Our target is a longitudinal speed of sound of 6.04 km/s for AlAs (zinc blende), with a tolerance of 0.10 km/s. The quantity to vary is the share of As replaced by P. Calculations are done with PET-MAD-S 1.6+D3(BJ) in UPET. Only the settings 0, 25, 50, 75 and 100 % are available for the calculations.

Step 1: run at 50 %. The value is 6.55 km/s.

This is too high. One run alone does not tell us which way to go, so we try 0 %. It gives 5.74 km/s.

We draw a straight line through the last two results. It meets the target near 19 %. We run at 25 %, the closest setting, and get 6.11 km/s.

The result agrees with the target 6.04 km/s within the tolerance. We stop after three runs.

All runs from this exercise are collected in the following table. The order is the order of calculation.

```
share replaced (%)  longitudinal speed of sound (km/s)
50                                                6.55
0                                                 5.74
25                                                6.11
```